### Selecting from films with (11-20) faces by ionisation energy

This entry records a search among 10 films with (11-20) faces for one with an ionisation energy of 6.582 eV, within 0.080 eV. Candidates are calculated one after another with HSE06@PBE, using GPAW. These calculations start from structures that had already been relaxed with r2SCAN.

Earlier calculations give the following band gap for the candidates:

| candidate | crystal structure | film | band gap (eV) |
|---|---|---|---|
| InP(11-20) | wurtzite | 4.2 Å | 2.702 |
| Zn3SeS2(11-20) | P3m1 | 3.9 Å | 3.826 |
| Mg3HgSe2S2(11-20) | P3m1 | 6.2 Å | 3.004 |
| Zn2BeS3(11-20) | P3m1 | 7.3 Å | 4.152 |
| SrGaSiH(11-20) | P3m1 | 4.2 Å | 1.100 |
| La2SO2(11-20) | P-3m1 | 6.0 Å | 3.353 |
| MgBeHgS3(11-20) | P3m1 | 3.9 Å | 3.492 |
| GaBN2(11-20) | P3m1 | 8.6 Å | 3.307 |
| AlBPN(11-20) | P3m1 | 6.3 Å | 2.772 |
| Si3Ge2Sn(11-20) | P3m1 | 6.0 Å, H-capped | 2.096 |

Earlier results for films with (11-20) faces show that those with a larger band gap mostly have a higher ionisation energy, which guides the choice of candidate. The first calculation, for Zn3SeS2(11-20), gives an ionisation energy of 6.793 eV. The result exceeds the target, so a crystal with a smaller band gap is needed. La2SO2(11-20), with 3.353 eV, gives 4.683 eV. Drawing a straight line through the two latest results gives a band gap of about 3.779 eV. MgBeHgS3(11-20), with 3.492 eV, is the nearest of those remaining and gives 6.610 eV. This is the crystal being sought, so the search ends here.